Finding the biaxial strain in the (001) plane that gives MgZnCd2Te4 (Cm) a wanted strain normal to the plane

We look for the biaxial strain in the (001) plane that brings the strain normal to the plane of MgZnCd2Te4 (Cm) to -1.059 %, allowing a deviation of 0.200 %. The runs are PET-OMAD-S calculations carried out in UPET 0.3.1. Calculations are available only at -2, -1, +1 and +2 %, so the answer has to be chosen from among these settings.

A first calculation at +2 % yields -2.231 %.

The result up to now is too low. It is known that a crystal that is stretched in a plane usually gets thinner across it, so the setting should be changed in that sense, and we therefore try +1 %, obtaining -1.135 %.

With this result inside the tolerance, the search is finished.